Here the surface energy of InN (zinc blende) should come out at 1.040 J/m², within 0.010 J/m². The unknown is the thickness of a film with (110) faces. We search for it with PBE runs in GPAW. Only a fixed set of settings is allowed: 3.6, 7.1, 10.7 and 14.3 Å.

At 10.7 Å, the starting point, the value is 1.270 J/m².

That is too high. A second point is needed to see the trend. At 3.6 Å the value is 1.040 J/m².

This is within the tolerance, so the search ends.